Calculations with PET-MAD-S 1.6, carried out in UPET, were used to determine the thickness of a film with (10-10) faces at which the mean nearest-neighbour distance of Ta2C (CdI2 type) equals 2.133 Å within 0.002 Å. Calculations are available only at the following settings: 5.4, 8.1, 10.8 and 13.5 Å.

The search begins at 5.4 Å, where the result is 2.118 Å. A value that is too low at the outermost setting leaves only one direction open. This was the outcome of the first run, and the search continued with 10.8 Å, which gave 2.146 Å. As 5.4 Å and 10.8 Å give values on either side of the target, the next run is at 8.1 Å, with a result of 2.133 Å. This is within the tolerance, and the search ends here.